We look for the pressure that brings the band gap of NaLiMg2F6 (Amm2) to 7.595 eV (tolerance 0.040 eV), calculating with LDA in GPAW. All structures had been relaxed with r2SCAN before these calculations. The available settings are 0, 2.5, 5 and 10 GPa, and no others.

A first run at 0 GPa comes out at 6.904 eV. Too low on the first run, at the edge of the range. Only one direction is left to search. With 2.5 GPa, the result is 7.105 eV. A linear estimate from the last two points puts the target near 8.6 GPa. We run the closest available setting, 10 GPa, and get 7.607 eV. Close enough to the target of 7.595 eV. The search ends after three runs.